Search for a given Young's modulus in crystals that contain magnesium

One candidate at a time, PET-OMat-S runs in UPET look for a crystal among 12 crystals that contain magnesium with a Young's modulus of 51.21 GPa, within 1.00 GPa. Earlier calculations give the mean nearest-neighbour distance of each candidate:

| candidate | structure | mean nearest-neighbour distance (Å) |
|---|---|---|
| CaMgHN | C2 | 2.1972 |
| MgZn2Se3 | I-4m2 | 2.5089 |
| Rb2Mg2BiSb | P4mm | 3.2502 |
| Mg3HgTe2Se2 | Pmmm | 2.8559 |
| MgCdHg2Te3S | Amm2 | 2.7061 |
| MgCd2Te2Se | P3m1 | 2.7359 |
| MgCuTe2 | P3m1 | 2.6475 |
| Y4MgScOs2 | R-3m | 3.0473 |
| Mg5SeS4 | Cm | 2.4779 |
| K2Mg2BiSb | P4mm | 3.2100 |
| Ba2Mg3ZrHfCo2 | Pm | 2.8240 |
| BaMg2Al2 | Cm | 2.9365 |

The choice is guided by earlier results for crystals that contain magnesium: a larger mean nearest-neighbour distance has mostly come with a lower Young's modulus.

CaMgHN comes first. Its Young's modulus is 122.25 GPa.

This is too high. The next candidate should have a larger mean nearest-neighbour distance. Y4MgScOs2, at 3.0473 Å, gives 46.64 GPa.

The linear estimate from the last two results is a mean nearest-neighbour distance of about 2.9959 Å. The closest remaining candidate is BaMg2Al2, at 2.9365 Å: 41.93 GPa.

Moving away from the target, BaMg2Al2 shows that mean nearest-neighbour distance is not the only factor. The search goes on. Since the result falls short of the target, the next candidate is chosen with a smaller mean nearest-neighbour distance. This is Ba2Mg3ZrHfCo2, with a mean nearest-neighbour distance of 2.8240 Å, and its calculation yields 50.87 GPa.

This crystal is the one the search was looking for.